This section asks which biaxial strain in the (11-20) plane gives Ba3CaRu2O9 (P-3m1) a volume per atom of 13.34 Å³, within 0.03 Å³, and answers it with PBEsol calculations in VASP. Calculations can be done at -2, -1, 0, +1 and +2 % and at no other setting.

The first value, obtained at 0 %, is 13.49 Å³. It is known that stretching a crystal usually gives it more volume. With the current value too high, the search continues at -1 %, which yields 13.34 Å³. The result lies close enough to 13.34 Å³, so the search stops after two runs.